This search looked for the strain along a shortest lattice vector under uniaxial stress that brought the minimum direct gap of ZrHfSn4S12 (single layer) to 1.683 eV, with a tolerance of 0.010 eV, using LAK in VASP 6.6.1. These calculations started from structures that had already been relaxed with PBE. Only the settings 0, +1, +2 and +4 % were available for the runs.

A first calculation was made at 0 %. The result was 1.616 eV. A value that was too low came from the first run, which had used the setting at the end of the range. The search therefore continued with +1 % on the only side left, and this run gave 1.690 eV.

This value was accepted as within the tolerance, which ended the search. Between the runs made, the value of exactly 1.683 eV corresponded to about +0.91 %.